We search for the biaxial strain in the (001) plane at which the volume per atom of TiVO4 (P2_1/c) reaches 9.93 Å³ within 0.01 Å³, using LDA calculations in VASP. The available settings are limited to 0, +0.5, +1 and +1.5 %.

The first run, at 0 %, gives 9.76 Å³. We know that stretching a crystal usually gives it more volume. As the present value is too low, the search continues with +1 % and obtains 9.87 Å³. From a straight line through the two most recent runs, the target lies at roughly +1.55 %. At +1.5 %, the closest available setting, we find 9.93 Å³. The search ends at +1.5 %, which gives 9.93 Å³ and thus meets the target.

We summarize all of these runs in the table below, listed in the order in which they ran.

| strain (%) | volume per atom (Å³) |
|---|---|
| 0 | 9.76 |
| 1 | 9.87 |
| 1.5 | 9.93 |